Target: a mean nearest-neighbour distance of 2.67 Å for GaSb (zinc blende), within 0.01 Å. The share of Ga replaced by In is varied in PET-OMAD-S runs with UPET 0.3.1. The only available settings are 0, 25, 50, 75 and 100 %.

The search starts at 100 %, which gives 2.82 Å. Because the first run already sits at the end of the available range and its result is too high, the search continues on the one remaining side with 50 %, which yields 2.70 Å. Moving further in the same direction, to 25 %, gives 2.68 Å. With this result inside the tolerance, the search is complete.